Target: an elastic constant C11 of 507 GPa, within 10 GPa, among 13 crystals that contain vanadium. Each candidate is calculated in turn with PET-MAD-S 1.6 in UPET.

The table lists the formation energy of the candidates, taken from earlier calculations.

```
candidate    structure  formation energy (eV/atom)
TiVGe2            R-3m                       -0.24
Ti2VCN2           P3m1                       -1.49
NbV2Mo2C5       I4/mmm                       -0.31
VRuGe            P-6m2                       -0.23
V2W        cubic Laves                        0.00
V3WAs4           P-3m1                       -0.38
TiVSi2            R-3m                       -0.26
NbV3Rh12         Im-3m                       -0.45
Nb2VCN2           P3m1                       -1.03
VC           rock salt                       -0.58
VAlGe2             R3m                        0.45
Nb4VC2N3         P-6m2                       -0.97
Na2V3TeS6        P-62m                       -1.13
```

In crystals that contain vanadium, earlier results link a higher formation energy mostly to a lower elastic constant C11. This trend guides which candidate comes next. The search begins with VAlGe2, at 102 GPa. To raise the result, Nb4VC2N3 is chosen for its lower formation energy of -0.97 eV/atom. It gives 486 GPa. By a straight line through the two latest results, the target lies near a formation energy of -1.05 eV/atom. Nb2VCN2, at -1.03 eV/atom, is nearest and gives 512 GPa. This is within tolerance of the target, 507 GPa, so this crystal is the one sought. The search took three runs.